For AlN (wurtzite), the pressure giving a change in volume per atom of −0.7 %, within 0.1 %, was sought. The runs used PBEsol in GPAW 26.7.0. Runs were available for 1.5, 3, 4.5 and 6 GPa, and only for these.

At 4.5 GPa, the starting point, the result was −2.1 %. A second run was made at 3 GPa, because the value was too low and one run did not show the direction. This run gave −1.4 %. The straight line through the last two points crossed the target at about 1.5 GPa. At 1.5 GPa, the nearest setting, the result was −0.7 %. The search ended here, since the result was within the tolerance.